Screening crystals that contain silicon for a chosen volume per atom

There are 10 crystals that contain silicon to choose from. We want a volume per atom of 26.04 Å³, with a tolerance of 0.60 Å³. GPAW 26.7.0 computes one candidate at a time with PBE+D3(BJ). The mean atomic mass is known for all candidates. The table gives it.

```
candidate         mean atomic mass (u)
CrSiTe3 (R-3)                     92.6
ZrSiSe (P4/nmm)                   66.1
SiSnPb2Cl12 (C2)                  61.7
ZnSiN2 (P-6m2)                    30.4
SiC (NiAs type)                   20.0
NaAlSi (P4/nmm)                   26.0
Ga2SiTe (P3m1)                    73.8
SiS2 (I-42d)                      30.7
HfSiSe (P4/nmm)                   95.2
MgZn2Si3N6 (Cm)                   26.9
```

The choice rests on earlier results for crystals that contain silicon. There, a higher mean atomic mass mostly comes with a larger volume per atom. First candidate: MgZn2Si3N6, with a volume per atom of 10.60 Å³. The value is too low. We choose CrSiTe3, whose mean atomic mass is higher, at 92.6 u. It returns 26.02 Å³. The result meets 26.04 Å³. So this crystal is the answer.